### Finding a suitable longitudinal speed of sound among crystals that contain bromine

Which of 14 crystals that contain bromine has a longitudinal speed of sound of 2.365 km/s, to within 0.060 km/s? We calculate the longitudinal speed of sound for one candidate at a time, using PET-OMAD-S in UPET 0.3.1.

The following table gives the mean atomic mass of each candidate. These values are already known.

```
candidate    structure  mean atomic mass (u)
Ca6Bi3Br2Cl       P31m                    89
Cs2InAgBr6       Fm-3m                    97
Rb2SeBr6         Fm-3m                    81
SrCa3Br2N2          Pm                    49
Cs4I3Br          Im-3m                   124
Cu4I3Br          P-43m                    89
Rb2BrCl         P4/mmm                    72
Cu3AgBr4         Pm-3m                    77
Cs4IBr3          Im-3m                   112
PbBr2             Pnma                   122
CsBr         rock salt                   106
Cs2TeBr3Cl3       Fmm2                    82
KSn2AsBr2        P-6m2                    85
Mg4PBr5          P-62m                    53
```

A helpful pattern from earlier results on crystals that contain bromine is that a higher mean atomic mass usually comes with a lower longitudinal speed of sound. We follow it when choosing.

First, PbBr2: the calculation gives 2.033 km/s.

The result is below the target, so the next candidate should have a lower mean atomic mass. We choose Cs4IBr3, with 112 u, and get 2.346 km/s.

This is close enough, so this crystal is our answer after two runs.